Let us find, among 10 films that contain phosphorus, one whose surface energy is 1.338 J/m² within 0.030 J/m². We calculate the candidates one by one with PET-OMAD-S+D3(BJ) in UPET 0.3.1. The table below lists the mean nearest-neighbour distance of each candidate, known from earlier calculations.

| candidate | crystal structure | film | mean nearest-neighbour distance (Å) |
|---|---|---|---|
| GaAlP2(11-20) | P3m1 | 7.6 Å | 2.3159 |
| Ga3In2P5(11-20) | R3m | 5.9 Å | 2.3793 |
| Al3Sb2P(100) | Imm2 | 6.3 Å | 2.4391 |
| AlB2P3(11-20) | P3m1 | 5.1 Å | 1.9834 |
| Mg3P2(111) | Pn-3m | 10.4 Å | 2.5155 |
| AlP(110) | zinc blende | 5.8 Å | 2.3269 |
| Al5AsP4(11-20) | R3m | 7.8 Å | 2.3351 |
| Al3SbAsP(010) | Cm | 4.1 Å | 2.3798 |
| BP(110) | zinc blende | 16.0 Å | 1.9257 |
| AlGaInP3(11-20) | P3m1 | 8.0 Å | 2.3542 |

Earlier results for films that contain phosphorus show that those with a larger mean nearest-neighbour distance mostly have a lower surface energy. We use this to guide the choice.

1. First up is Al5AsP4(11-20), with a result of 1.230 J/m².
2. Since the result is too low, AlP(110) comes next. Its mean nearest-neighbour distance of 2.3269 Å is smaller. The calculation gives 1.345 J/m².

So this crystal is the one we were looking for.